At which share of Ca replaced by Sr does the mean nearest-neighbour distance of Ca4InBi (P4mm) reach 3.425 Å, to within 0.008 Å? Calculations with PBE in VASP can answer that. Runs are possible at 0, 37.5, 50, 87.5 and 100 %, and at no other settings.

The search opens at 87.5 %, with a result of 3.401 Å.

Since the result falls short and one run cannot tell the direction, another run at 100 % is made. The result is 3.420 Å.

With that, the target of 3.425 Å is met within the tolerance after two runs.